Calculations with PET-OMat-S in UPET 0.3.1, done one candidate at a time, are used to find which of 9 crystals of space group R3 that contain sulfur has a bulk modulus of 45.3 GPa within 1.0 GPa.

Each candidate's formation energy, taken from earlier calculations, is shown in the following table.

```
candidate    formation energy (eV/atom)
MgTiIn2S6                        -0.878
GaIn3S6                          -0.504
Y3Au3SeS5                        -1.087
Sc3AlGa4S12                      -1.044
Mg2ZrSnS6                        -1.086
ScAl3Ga4S12                      -0.843
MgTiBi2S6                        -0.796
Ga3InS6                          -0.478
Y3Au3Se4S2                       -1.074
```

For crystals of space group R3 that contain sulfur, earlier results show that the bulk modulus is mostly higher where the formation energy is higher. This rule guides which candidate comes next.

1. MgTiBi2S6 comes first. Its bulk modulus is 53.2 GPa.
2. Too high a value calls for a lower formation energy. The candidate ScAl3Ga4S12, with -0.843 eV/atom, is calculated next and gives 85.5 GPa.
3. Against expectation, the result for ScAl3Ga4S12 moves away from the target, so formation energy is not the only influence. With the result too high, Y3Au3SeS5 is chosen for its lower formation energy of -1.087 eV/atom. It returns 46.0 GPa.

The search ends here, since this crystal meets the target of 45.3 GPa.